# Identifying a crystal with a target mean nearest-neighbour distance among crystals of two elements

Which of 12 crystals of two elements has a mean nearest-neighbour distance of 2.6679 Å, within 0.0400 Å? We calculated the mean nearest-neighbour distance with PBE in the unnamed code, one candidate at a time. The following table gives the known mean atomic mass of each candidate.

| candidate | mean atomic mass (u) |
|---|---|
| BiSb (P2_1/m) | 165.4 |
| FeSi (P2_13) | 42.0 |
| V2Mo (cubic Laves) | 65.9 |
| TiZn3 (Cu3Au type) | 61.0 |
| SiGe3 (P2/m) | 61.5 |
| FeF2 (rutile) | 31.3 |
| Ge3C (C2/m) | 57.5 |
| Nb3Au (Pm-3n) | 118.9 |
| SrAl2 (cubic Laves) | 47.2 |
| LuHf (WC type) | 176.7 |
| Nb3Ni8 (C2/m) | 68.0 |
| AlNi (CsCl type) | 42.8 |

Among crystals of two elements, a higher mean atomic mass has mostly been found together with a larger mean nearest-neighbour distance in earlier results, and the selection of candidates was guided accordingly.

We began with Nb3Ni8, for which the mean nearest-neighbour distance is 2.5698 Å. Since the result is too low, Nb3Au, whose mean atomic mass is higher at 118.9 u, was calculated next, giving 2.6955 Å. This crystal thus satisfies the target of 2.6679 Å within the tolerance and is the one sought.